### Finding the share of In replaced by Ga that sets the Debye temperature of InN (zinc blende)

For InN (zinc blende), the share of In replaced by Ga is varied until the Debye temperature lies within 10 K of 476 K. The Debye temperature at each setting is calculated with r2SCAN in the unnamed plane-wave code. Runs are available only at 0, 25, 50, 75 and 100 %.

The search starts at 75 %, where the value is 545 K.

Too high, but one run gives no direction. A second run at 25 % yields 425 K.

A linear estimate from the last two runs puts the target near 46 %. The closest setting available is 50 %, and it yields 479 K.

This is within the tolerance, and the search ends.